Which pressure gives MgAg (CsCl type) a density of 6.79 g/cm³, within 0.03 g/cm³? Runs with PBEsol in Quantum ESPRESSO are used to find it. Runs are available only at 0, 2, 4, 6 and 8 GPa.

The search starts at 0 GPa. The result is 6.23 g/cm³. The last result was too low. The next setting was chosen on the side indicated by a known effect. That effect is that pressure raises the density. With 2 GPa, the value is 6.39 g/cm³.

The result is closer but not yet there. A run further on, at 4 GPa, gives 6.54 g/cm³. From a straight line through the last two runs, the target lies at about 7.3 GPa. At 8 GPa, the nearest setting, the result is 6.80 g/cm³. The search finished after four runs. The last result is within the tolerance.